Among 13 crystals of three elements, a crystal is sought whose shear modulus is 64.94 GPa, to within 4.00 GPa. For this purpose the shear modulus is calculated candidate by candidate with LDA using the unnamed code.

For each candidate, the volume per atom has already been calculated. The values are given below.

```
candidate                  volume per atom (Å³)
LiCrO2 (C2/m)                             8.059
AlInO3 (R3c)                              9.903
LaFeO3 (cubic perovskite)                10.648
Si2Ge3C (Imm2)                           17.109
Li2BrCl (R-3m)                           17.010
CePdSn (half-Heusler)                    23.647
Y3InN4 (Pm-3m)                           13.651
Sn2SeS3 (R-3m)                           23.194
YAl3O6 (R3)                               9.327
B2PN (Cm)                                 8.431
Si2Ge3C (I-4m2)                          17.484
Cs3TaO8 (I-42m)                          17.328
AgNO3 (R-3c)                             11.827
```

Earlier results for crystals of three elements show that those with a larger volume per atom mostly have a lower shear modulus. This is used to guide the choice of candidates. As the first candidate, Si2Ge3C (Imm2) is taken. Its shear modulus comes out as 73.57 GPa. This result is too high, so a crystal with a larger volume per atom is taken next: Si2Ge3C (I-4m2), with a volume per atom of 17.484 Å³. It gives 66.94 GPa. This crystal is therefore the one that was sought, and the search ends.